## CuAs2O4 (P4_2/mbc): setting the in-plane stress by biaxial strain in the (110) plane

Our goal here: an in-plane stress of 1.3 GPa for CuAs2O4 (P4_2/mbc), within 0.2 GPa, by choosing the right biaxial strain in the (110) plane. All runs are done with rev-vdW-DF2 in VASP. You can pick from -1.5, -0.75, +0.75 and +1.5 %, and no other settings are possible for the runs.

Starting at +1.5 %, we obtain 1.6 GPa. We know that more stretching needs more tensile stress. With the current value too high, that points towards +0.75 %, and the run there gives 0.8 GPa. The target of 1.3 GPa lies between the results for the neighbouring settings +0.75 % and +1.5 %, but neither result is within the tolerance. The closer of the two is +1.5 %, with 1.6 GPa. A straight line between the two results reaches 1.3 GPa at about +1.22 %.